We want the biaxial strain in its plane at which Ga2In2Se3S (single layer) has a band gap of 1.45 eV, within 0.05 eV. To find it, runs are made with HSE06@PBE in GPAW. The crystal structures had been relaxed beforehand with another method, r2SCAN. A run may be requested at 0, +1.2, +2.4 and +4.8 %, but not at any other setting.

At 0 %, the starting point, the result is 2.41 eV.

With the first setting already at the limit of the range and its result too high, every remaining candidate lies on one side. Next in line is +1.2 %, with a result of 2.14 eV.

From the last two runs, a linear estimate places the target near +4.3 %. The run at +4.8 %, the nearest available, yields 1.44 eV.

Since this is close enough to 1.45 eV, the search ends at this point.

The table below lists every run described above, in the order in which it was carried out.

| strain (%) | band gap (eV) |
|---|---|
| 0 | 2.41 |
| 1.2 | 2.14 |
| 4.8 | 1.44 |